At which strain along [100] under uniaxial stress does the volume per atom of Cd2SeS (Pm) reach 26.95 Å³, within 0.01 Å³? We answer this with PET-MAD-S 1.6 calculations in UPET 0.3.1. Keep in mind that runs are possible only at -1.5, -1, -0.5 and 0 %.

The first run, at 0 %, gives 27.03 Å³. So far the result is too high. We know that stretching a crystal usually gives it more volume, and this tells us which side to move to. The next setting is −1 %, and it gives 26.95 Å³. This matches the target of 26.95 Å³ within the tolerance, so the search stops after two runs.